To find which of 13 crystals of space group P-6m2 reaches a density of 7.905 g/cm³ (within 0.300 g/cm³), candidates were run one by one with MACE-MPA-0 in MACE. Already available for all candidates is the mean atomic mass, shown below.

```
candidate    mean atomic mass (u)
Ni4Te3Se                       87
Sc2Zr2GaIn                     76
Y2CrCoO6                       38
TaMn6Al3As3                    63
Co3Ir                          92
ZrNbN2                         53
LuGaIn2O6                      57
MnFe2Pd                        68
TaMo3N4                        66
Sc2InP3                        50
Ni2Pt2SiGe                    101
Y5GaN6                         50
Al5CuRu4                       60
```

As earlier results for crystals of space group P-6m2 show, a higher mean atomic mass usually means a higher density. Candidates are chosen with this in mind. Run 1: Sc2InP3, with 4.147 g/cm³. Too low. Moving to a higher mean atomic mass, the next candidate is Sc2Zr2GaIn (76 u), which gives 5.872 g/cm³. Since the result falls short, Co3Ir is chosen for its higher mean atomic mass of 92 u. Result: 12.655 g/cm³. The next choice follows a straight line through the last two results, which reaches the target at a mean atomic mass near 81 u. Nearest remaining is Ni4Te3Se (87 u), with 8.039 g/cm³. At 8.039 g/cm³, Ni4Te3Se satisfies the target in four runs.